# Matching a target minimum direct gap within crystals of space group R-3 that contain oxygen

This report follows a search among 8 crystals of space group R-3 that contain oxygen. The target is a minimum direct gap of 2.581 eV within 0.100 eV, and we calculate each candidate with GLLB-SC in GPAW 26.7.0. A relaxation with PBEsol provides the crystal structures for these calculations.

The following table gives the known mean atomic mass for each candidate.

| candidate | mean atomic mass (u) |
|---|---|
| SiGe3O8 | 31 |
| Hf3SiO8 | 58 |
| Al3GaO6 | 25 |
| MgSnB2O6 | 26 |
| LiNbO3 | 30 |
| Li2NbBiO6 | 41 |
| IClO | 59 |
| MgTiBi2O6 | 59 |

Among crystals of space group R-3 that contain oxygen, a higher mean atomic mass mostly goes with a smaller minimum direct gap, according to earlier results. The search uses this to pick candidates.

1. The first candidate is Li2NbBiO6, and its minimum direct gap comes out at 3.328 eV.
2. The result is too high, so we move to a crystal with a higher mean atomic mass: Hf3SiO8, with 58 u. It gives 6.857 eV.
3. This time the rule of thumb fails: Hf3SiO8 moves the result away from the target. We keep in mind that mean atomic mass is not all that counts and go on. We are above the target and move to a higher mean atomic mass: IClO, at 59 u, yields 2.538 eV.

This is the crystal in question, and the search ends after three runs.